Take Sr2ZrTiO6 (P4mm). We change its pressure until the volume per atom is 12.58 Å³, within 0.02 Å³. The calculations are PBEsol, done in GPAW 26.7.0. There are runs at 0, 2, 4 and 6 GPa. Those are the only settings we can use.

The search begins at 4 GPa, which gives 12.72 Å³. The value came out too high. What we know is that pressure lowers the volume per atom. So 6 GPa is the sensible next step. It gives 12.58 Å³. That is close enough to the target. The search took two runs.